For TaNbP2 (Imm2), which biaxial strain in the (001) plane gives an in-plane stress of -5.9 GPa within 0.6 GPa? Calculations with PBE in VASP decide. The admissible settings are -1.6, -0.8, +0.8 and +1.6 %, and no others.

Run 1 (+1.6 %): 5.7 GPa. Result so far: too high. Known relation: more stretching needs more tensile stress. Next setting accordingly: +0.8 %. Value: 3.1 GPa. The last two runs, joined by a straight line, put the target near -1.97 %. Run at -1.6 %, the closest available: -6.1 GPa. The result lies within the tolerance around the target -5.9 GPa. The search stops after three runs.